**The share of Si replaced by Sb required for a chosen lattice parameter a in PdPtSi2 (Pmn2_1)**

We wish to determine the share of Si replaced by Sb for which PdPtSi2 (Pmn2_1) has a lattice parameter a of 3.70 Å, allowing a tolerance of 0.01 Å. Each trial is a calculation with PBE, carried out in VASP 6.6.1. Only the settings 0, 6.25, 12.5 and 25 % may be used for runs. Intermediate values are not accessible.

We begin at 0 %, which yields 3.58 Å. The first run was placed at one end of the range of settings, and its result came out too low. Only settings on one side are left to try, so the search moves to 6.25 %, which gives 3.61 Å. A straight line through the last two runs reaches the target at about 25.0 %. The nearest available setting is 25 %, which gives 3.70 Å. This value is close enough to 3.70 Å, and the search is complete after three runs.